The question is which of 15 crystals of the NiAs type has a maximum zone-centre phonon frequency without LO shift of 274.4 cm⁻¹, within 20.0 cm⁻¹. The maximum zone-centre phonon frequency without LO shift was calculated for one candidate at a time, with MACE-MPA-0 in MACE.

For each candidate, the volume per atom from earlier calculations is as follows.

| candidate | volume per atom (Å³) |
|---|---|
| AuSn | 23.848 |
| PtSb | 21.469 |
| NiS | 13.468 |
| CuSn | 19.367 |
| RhB | 10.248 |
| ZrS | 17.716 |
| CoRu | 12.522 |
| FePd | 14.074 |
| NiSn | 17.662 |
| LiB | 10.837 |
| WN | 9.944 |
| NiP | 12.572 |
| KI | 46.965 |
| PtBi | 23.626 |
| SmY | 33.019 |

Earlier results for crystals of the NiAs type show that those with a larger volume per atom mostly have a lower maximum zone-centre phonon frequency without LO shift, and this is used to guide the choice of candidates.

Starting with RhB, the result is 420.7 cm⁻¹. The value is too high. Moving to a larger volume per atom, the next candidate was FePd, with 14.074 Å³, and it gave 225.8 cm⁻¹. A linear estimate from the last two points places the target near a volume per atom of 13.120 Å³. The closest remaining candidate is NiS, at 13.468 Å³, which yielded 264.2 cm⁻¹. This crystal is therefore the one that was sought.